### Screen of crystals of space group P3m1 by elastic constant C11

This section looks for a crystal among 11 crystals of space group P3m1 whose elastic constant C11 is 60.55 GPa, within 3.00 GPa. Candidates are calculated one after another with PET-MAD-S 1.6+D3(BJ) in UPET.

From earlier calculations, the candidates have the following values of the mean nearest-neighbour distance.

```
candidate    mean nearest-neighbour distance (Å)
GaIn7TeSe7                                2.6475
Ga3InS4                                   2.3810
SiSeS                                     2.3679
Hf2Se3S                                   2.6229
Cd2TeS                                    2.6061
GaIn2SbP2                                 2.4914
ZnCd3Br2Cl6                               2.6240
Ge2SeS3                                   2.4348
YAgSe2                                    2.6630
Al3Sb2As                                  2.5564
Sn2Se3S                                   2.6699
```

Among crystals of space group P3m1, a larger mean nearest-neighbour distance has mostly gone with a lower elastic constant C11 in earlier results, and the search uses this as a guide.

1. The search begins with GaIn2SbP2, which gives 103.02 GPa.
2. That is too high, so a crystal with a larger mean nearest-neighbour distance comes next: ZnCd3Br2Cl6, with 2.6240 Å. It gives 59.31 GPa.

Here the search is complete. This is the crystal that matches 60.55 GPa.